**Crystals that contain gallium: locating a crystal with a prescribed effective electron mass**

We searched 10 crystals that contain gallium for a crystal whose effective electron mass equals 0.325 mₑ to within 0.008 mₑ, calculating one candidate at a time with LDA in SIESTA.

The table below gives the band gap for each candidate, as obtained in previous calculations.

```json
[
  {"candidate": "Ga4In2As3P3", "structure": "Cm", "band gap (eV)": 0.5},
  {"candidate": "AlGaIn3N5", "structure": "R3m", "band gap (eV)": 0.4},
  {"candidate": "Ga2InN3", "structure": "P3m1", "band gap (eV)": 0.6},
  {"candidate": "AlGa4Sb2P3", "structure": "Cm", "band gap (eV)": 0.5},
  {"candidate": "Ga2InAs2P", "structure": "Imm2", "band gap (eV)": 0.3},
  {"candidate": "Al2GaN3", "structure": "P3m1", "band gap (eV)": 3.3},
  {"candidate": "Ga2O3", "structure": "R-3c", "band gap (eV)": 2.8},
  {"candidate": "AlGaIn2N4", "structure": "R3m", "band gap (eV)": 0.5},
  {"candidate": "AlGaSbP", "structure": "Pm", "band gap (eV)": 0.4},
  {"candidate": "Mg2Zn4Ga3InO12", "structure": "Pm", "band gap (eV)": 1.1}
]
```

Earlier results for crystals that contain gallium had shown a tendency for those with a larger band gap to have a larger effective electron mass as well, and the search made use of this.

For Ga2InAs2P, the first crystal calculated, the result was 0.028 mₑ. As the last result was too low, the search moved to a larger band gap and took Al2GaN3 (3.3 eV), giving 0.325 mₑ. This value agreed with the target of 0.325 mₑ within the tolerance, and the crystal was taken as the one sought.